# Finding the biaxial strain in the (100) plane that gives K2ZrWO6 (P4/mmm) a target density

For K2ZrWO6 (P4/mmm), I want the biaxial strain in the (100) plane that puts the density at 5.890 g/cm³, within 0.010 g/cm³. The runs use PBEsol in Quantum ESPRESSO. Only the settings -2.4, -1.6, -0.8 and 0 % can be calculated here.

I start at 0 %, which gives 5.661 g/cm³.

So far the result is too low, and stretching a crystal usually lowers its density. I therefore tried -1.6 % next and got 5.815 g/cm³.

Drawing a straight line through the last two results, I expect the target at about -2.38 %. At -2.4 %, the nearest setting, I get 5.893 g/cm³.

This is within the tolerance, so I stopped after three runs.